Using HSE06@PBE in GPAW, we calculate the minimum direct gap of 12 crystals that contain potassium one by one until one reaches 5.068 eV within 0.100 eV. The crystal structures were relaxed beforehand with r2SCAN. The candidates and their known mean atomic masses are listed below.

| candidate | structure | mean atomic mass (u) |
|---|---|---|
| K2Se | antifluorite | 52.39 |
| KHf2BiO6 | Pmm2 | 70.11 |
| K2AgSbF6 | Fm-3m | 42.18 |
| KI | rock salt | 83.00 |
| K5NaTe3 | P-62m | 66.81 |
| KYHf2O6 | Amm2 | 58.10 |
| KNaCl2 | P4/mmm | 33.25 |
| K3SeO4F | I4/mcm | 31.03 |
| K3InCl6 | Fm-3m | 44.48 |
| KBe2BO3F2 | R32 | 17.10 |
| KIF4 | I4/mcm | 40.33 |
| K2TaNbO6 | P4/mmm | 44.80 |

Among crystals that contain potassium, a higher mean atomic mass has mostly gone with a smaller minimum direct gap in earlier results, and the choice follows this.

Starting with KNaCl2, we obtain a minimum direct gap of 6.067 eV.

This is too high, so next is a crystal with a higher mean atomic mass: K3InCl6, with 44.48 u. It gives 5.106 eV.

This crystal fits the target within tolerance, so the search stops here.